## Which of the crystals that contain cadmium has the wanted band gap

The question here is which of 8 crystals that contain cadmium has a band gap of 0.78 eV, within 0.07 eV. The band gap is calculated with PBE+D3 in GPAW, one candidate at a time. The atomic positions and cell shapes were taken from a prior relaxation with LDA. Each candidate's mean atomic mass is known in advance and appears in the table below.

| candidate | structure | mean atomic mass (u) |
|---|---|---|
| Be2Cd2SeS3 | Pmm2 | 52 |
| CdSnTeSe | Pmm2 | 109 |
| CdHgTeSe | Pmm2 | 130 |
| Zn2Cd2SeS3 | Pmm2 | 66 |
| Zn5CdSe3S3 | Cm | 64 |
| Mg2Cd2SeS3 | Pmm2 | 56 |
| BeCdTeSe | Pmm2 | 82 |
| ZnCdTeSe | Pmm2 | 96 |

For crystals that contain cadmium, earlier results suggest that a higher mean atomic mass usually comes with a smaller band gap, and the search follows this. We start with Mg2Cd2SeS3. Its band gap is 1.80 eV. The result lies above the target, so the search moves to a higher mean atomic mass. ZnCdTeSe, at 96 u, gives 0.69 eV. Since the value falls short of the target, BeCdTeSe was taken next because of its lower mean atomic mass of 82 u. The result is 1.16 eV. No candidate was found. Going by the results collected and the rule used to choose candidates, a crystal that meets the target would have a mean atomic mass between 82 u and 96 u. None of the candidates still untried falls there. The best result, 0.69 eV, belongs to ZnCdTeSe.